### Which biaxial strain in the (10-10) plane gives TaNbN2 (P-6m2) the density we want

Goal: find the biaxial strain in the (10-10) plane at which the density of TaNbN2 (P-6m2) is 11.06 g/cm³, give or take 0.03 g/cm³. The calculations are done with PET-OMat-S in UPET. Runs can only be done at the following settings: 0, +1.2, +2.4 and +3.6 %.

We start at +1.2 % and get 11.39 g/cm³. We know that stretching a crystal usually lowers its density. With the current value too high, that points toward +3.6 %, which comes out at 11.04 g/cm³. That lands within the tolerance, so we are done after two runs.